Using PBEsol in the unnamed code, I search for the thickness of a film with (110) faces that gives YCu (CsCl type) a density of states near the Fermi level of 0.88 states/eV per atom, with a tolerance of 0.01 states/eV per atom. Calculations can be run at 7.3, 9.7, 12.1 and 14.5 Å, but not at values in between or beyond these.

I start at 14.5 Å, which gives 0.75 states/eV per atom. Because the first run, at the end of the range, gave a value that was too low, I could only move in one direction. I chose 12.1 Å and obtained 0.77 states/eV per atom. Moving the same way again, I run at 9.7 Å, since the last step did not go far enough. The result is 0.85 states/eV per atom. The last step went the right way but not far enough, so I run further on at 7.3 Å. It gives 0.88 states/eV per atom. The search is complete after four runs, as the result falls within the tolerance.